Target: an ionisation energy of 5.35 eV, within 0.02 eV. Candidates: 15 films that contain arsenic. Method: r2SCAN in VASP, one candidate per run. The table lists the band gap for each candidate, taken from earlier calculations.

| candidate | crystal structure | film | band gap (eV) |
|---|---|---|---|
| AlGa3As3P(010) | Cm | 7.9 Å | 1.4 |
| AlGa2As2P(010) | Imm2 | 17.8 Å | 1.2 |
| CdGeAs2(110) | I-42d | 6.3 Å | 0.7 |
| Al2GaAs3(010) | Imm2 | 6.1 Å | 0.6 |
| LaAsTe(010) | Pnma | 4.1 Å | 0.5 |
| In5AsP3N(010) | Imm2 | 8.2 Å | 0.6 |
| BiAsSe(110) | Pnma | 3.5 Å | 0.5 |
| Al3AsPN(11-20) | P3m1 | 3.7 Å | 2.1 |
| CdSnAs2(110) | I-42d | 4.3 Å | 1.3 |
| Al2BAs3(010) | Imm2 | 5.7 Å | 0.3 |
| AlGa2As3(010) | Cmc2_1 | 10.4 Å | 1.5 |
| GaIn3Sb2As2(010) | Cm | 8.8 Å | 1.1 |
| Al2InSbAs2(100) | Imm2 | 4.2 Å | 1.8 |
| AlGa2SbAs2(11-20) | P3m1 | 4.1 Å | 1.8 |
| Al4SbAs3(010) | Cm | 6.2 Å | 0.5 |

In earlier results for films that contain arsenic, those with a larger band gap mostly have a higher ionisation energy. The choice of candidate follows this trend. First calculated is BiAsSe(110): 5.19 eV. Since the result lies below the target, CdGeAs2(110) comes next, with a larger band gap of 0.7 eV. Its value is 5.35 eV. The target is met by CdGeAs2(110), at 5.35 eV, after two runs.